**Tuning the density of SiGe3O8 (Immm) through the biaxial strain in the (001) plane**

Here the task is to find which biaxial strain in the (001) plane gives SiGe3O8 (Immm) a density of 5.79 g/cm³, within 0.01 g/cm³, and PBEsol+D3 calculations in SIESTA do the work. Keep in mind, though, that runs are possible at -3, -2, -1 and 0 % and nowhere in between.

First we try 0 %. That gives 5.69 g/cm³.

What we have so far is too low. Physics helps here: stretching a crystal usually lowers its density. Following that, the next setting is -1 %, and it gives 5.79 g/cm³.

This lands close enough to 5.79 g/cm³, so we are done after two runs.